Picking from films with (11-20) faces that contain selenium a crystal with the right work function

Here is the search for a work function of 4.90 eV, within 0.04 eV, among 8 films with (11-20) faces that contain selenium. The work function was calculated for one candidate at a time, with PBE in the unnamed plane-wave code.

From earlier calculations, the mean nearest-neighbour distance of each candidate is as follows:

| candidate | crystal structure | film | mean nearest-neighbour distance (Å) |
|---|---|---|---|
| MnNiTeSe(11-20) | P3m1 | 5.8 Å | 2.4354 |
| ZnNiSe2(11-20) | R-3m | 3.6 Å | 2.3318 |
| CrNiTeSe(11-20) | – | 8 Å, Se at the surface | 2.5130 |
| FeCuSeO(11-20) | P3m1 | 7.0 Å | 2.0392 |
| Cu2TeSe(11-20) | P-6m2 | 6.1 Å | 2.4292 |
| PtTeSe(11-20) | P3m1 | 5.9 Å | 2.5390 |
| Sn2SeS(11-20) | R-3m | 10.5 Å | 2.8035 |
| ScSb3Te2Se(11-20) | R3m | 10.4 Å | 2.7845 |

Within films with (11-20) faces that contain selenium, earlier results point to a smaller work function for those with a larger mean nearest-neighbour distance in most cases, so I used that as a guide.

1. The first candidate was ScSb3Te2Se(11-20), with a work function of 4.13 eV.
2. Being below the target, this pointed towards a smaller mean nearest-neighbour distance, so I took ZnNiSe2(11-20) next, with a mean nearest-neighbour distance of 2.3318 Å, and got 4.91 eV.

So this is the crystal in question, and the search ended after two runs.